Locating the pressure at which HfTi3Si4 (Pmmm) reaches a set mean nearest-neighbour distance

For HfTi3Si4 (Pmmm), we look for the pressure at which the mean nearest-neighbour distance equals 2.6322 Å to within 0.0010 Å. Each run uses PBEsol in VASP. The available runs cover 0, 2.5, 5 and 7.5 GPa and no other settings.

At 7.5 GPa, the first result is 2.6231 Å.

The value so far is too low. Since pressure usually brings the atoms closer together, the next run moves to 2.5 GPa. It gives 2.6421 Å.

A straight line through the last two runs reaches the target at about 5.1 GPa. The nearest available setting is 5 GPa, which gives 2.6324 Å.

The result is close enough to 2.6322 Å, and no further runs are needed.